At what pressure does the minimum direct gap of ScAlIn4N6 (P3m1) reach 1.303 eV, to within 0.010 eV? We answer this with r2SCAN calculations in VASP 6.6.1. Before these calculations, the structures were relaxed using PBEsol, which is not the method used for the values here. Calculations are available only at 0, 5, 10, 15 and 20 GPa, so the answer has to be one of these settings.

At 5 GPa, the starting point, the result is 1.176 eV. Too low so far. Since one run alone does not show which way to go, a second one follows at 15 GPa, yielding 1.304 eV.

The result is therefore acceptable and no further runs are needed. For the record, interpolating between the runs gives about 14.92 GPa as the setting for exactly 1.303 eV.